The search asks which of 8 films that contain scandium has an ionisation energy of 4.862 eV, within 0.040 eV. The ionisation energy is calculated with HSE03 in VASP, one candidate at a time. The calculations start from crystal structures that had previously been relaxed with r2SCAN. For each candidate, the band gap is already available from earlier calculations and is collected in the table that follows.

```json
[
  {"candidate": "ScCuTe2(11-20)", "crystal structure": "P3m1", "film": "8.5 Å", "band gap (eV)": 1.6},
  {"candidate": "Sc3AlN4(010)", "crystal structure": "C2/m", "film": "4.6 Å", "band gap (eV)": 1.1},
  {"candidate": "Sc3InN4(100)", "crystal structure": "I4/mmm", "film": "9.0 Å", "band gap (eV)": 2.2},
  {"candidate": "YScN2(010)", "crystal structure": "C2/m", "film": "14.9 Å", "band gap (eV)": 0.8},
  {"candidate": "ScOF(010)", "crystal structure": "P2_1/c", "film": "7.7 Å", "band gap (eV)": 3.3},
  {"candidate": "ScGaN2(11-20)", "crystal structure": "P3m1", "film": "5.0 Å", "band gap (eV)": 2.3},
  {"candidate": "Sc5InN6(100)", "crystal structure": "C2/m", "film": "14.3 Å", "band gap (eV)": 1.0},
  {"candidate": "Sc4AlN5(010)", "crystal structure": "Immm", "film": "8.9 Å", "band gap (eV)": 1.2}
]
```

Earlier results for films that contain scandium show that those with a larger band gap mostly have a higher ionisation energy, and this guided the choice of candidates. The search starts with Sc4AlN5(010), whose ionisation energy comes out at 4.080 eV. Since the value lies below the target, the search moves to a larger band gap and takes ScGaN2(11-20) (2.3 eV), which yields 4.867 eV. This crystal is the one that was looked for, and the search stopped here.